### Value of share of Ga replaced by In giving a required mean nearest-neighbour distance for GaAlN2 (Cm)

Sought: the share of Ga replaced by In at which GaAlN2 (Cm) has a mean nearest-neighbour distance of 1.918 Å, within 0.003 Å. Calculated with PBE in VASP 6.6.1. The available settings are limited to 0, 25, 50, 75 and 100 %.

The search starts at 25 %, with a result of 1.929 Å.

Too high, with no direction known from one run. A second run at 50 % yields 1.944 Å.

The last two runs, joined by a straight line, put the target at about 7 %. The run at 0 %, nearest available, gives 1.918 Å.

This meets the target within the tolerance. The search ends after three runs.

The following table collects the runs in the sequence in which they were performed.

| share replaced (%) | mean nearest-neighbour distance (Å) |
|---|---|
| 25 | 1.929 |
| 50 | 1.944 |
| 0 | 1.918 |